This search asks which biaxial strain in the (001) plane gives Cs2SnCl6 (Fm-3m) a mean nearest-neighbour distance of 2.7247 Å, with a tolerance of 0.0007 Å. The answer comes from a series of calculations with r2SCAN in VASP. Only -1.5, -0.75, 0, +0.75 and +1.5 % are available as settings for the runs, and any answer must be chosen from among them.

Our first calculation, at 0 %, yields 2.7310 Å. With a value that is too high, we can use what physics tells us to pick the next setting. In this case stretching a crystal usually moves its atoms apart, which points toward -0.75 %, and that setting gives 2.7245 Å. That result is close enough to the target, 2.7247 Å, and the search ends after two runs. By interpolating between our results, we find that exactly 2.7247 Å corresponds to about -0.727 %.